### Pressure required for a target volume per atom in BP (wurtzite)

For BP (wurtzite), runs with GFN1-xTB in tblite were used to locate the pressure that gives a volume per atom of 11.337 Å³ ± 0.030 Å³. Calculations are available only at the following settings: 0, 2.5, 5, 7.5 and 10 GPa.

The run at 7.5 GPa, the first of the series, gives 11.488 Å³.

As pressure lowers the volume per atom, and the value obtained so far was too high, the search continued with 10 GPa. The result was 11.345 Å³.

The search therefore ends, having required two runs in total.